The volume per atom should be 22.2 Å³, within 0.8 Å³. Candidates: 14 crystals of space group R3m, calculated in turn with MACE-MPA-0+D3(BJ) in MACE 0.3.16. The table lists the mean atomic mass, known beforehand, for each candidate.

```
candidate     mean atomic mass (u)
Bi4Te3Se3                      146
Ga4SbAsP2                       67
Na2TaNbO6                       42
KScTeS                          61
ZnAlTlO4                        52
Ga2In2TeS3                      74
KNbO3                           36
Hf2BrN2Cl                       83
InTlS3                          83
Al2O3                           20
KNbSe3                          74
Zn2AlGaIn2O8                    42
KNbS3                           46
In2SbAs                        107
```

In earlier results for crystals of space group R3m, mean atomic mass and volume per atom mostly rise together: a higher mean atomic mass goes with a larger volume per atom. The next candidate is chosen on that basis.

The search starts at KNbSe3, which gives a volume per atom of 26.6 Å³. Too high, so a crystal with a lower mean atomic mass is next: ZnAlTlO4 (mean atomic mass 52 u). It gives 12.0 Å³. A straight line through the last two results puts the target at a mean atomic mass of about 67 u. Nearest remaining: Ga4SbAsP2 (67 u), which gives 22.8 Å³. The result is close enough to 22.2 Å³, and the search ends with this crystal.